# Which of the films that contain sulfur has the wanted electron affinity?

We look for a crystal with an electron affinity of 4.04 eV, within 0.06 eV. There are 12 films that contain sulfur to choose from. Each candidate is calculated on its own, with r2SCAN in VASP 6.6.1.

The table below shows the band gap for each candidate. These values come from earlier calculations.

```
candidate	crystal structure	film	band gap (eV)
Mg3HgSe2S2(11-20)	P3m1	6.2 Å	2.5
HfTiS4(010)	Pc	6.2 Å	1.5
KSbS2(001)	C2/c	11.7 Å	1.6
Zn3SeS2(010)	Imm2	11.6 Å	2.5
ZnCd2Se2S(100)	I-4m2	8.4 Å	1.9
Cd4TeS3(11-20)	R-3m	3.9 Å	1.4
ZnS(110)	zinc blende	7.6 Å	3.0
KInS2(11-20)	R-3m	7.9 Å	3.0
GeSnSeS(11-20)	R3m	4.0 Å	1.4
CdZnS2(11-20)	P3m1	7.9 Å	2.6
MgS(11-20)	wurtzite	10.1 Å	4.1
BaSnS2(010)	P2_1/c	12.5 Å	2.3
```

Which candidate comes next? For films that contain sulfur, earlier results help. A larger band gap there mostly means a smaller electron affinity.

We start with Zn3SeS2(010). Its electron affinity comes out as 3.49 eV.

This is too low. So we pick a crystal with a smaller band gap: ZnCd2Se2S(100), with 1.9 eV. It gives 4.04 eV.

This value is close enough to 4.04 eV. We have found our crystal.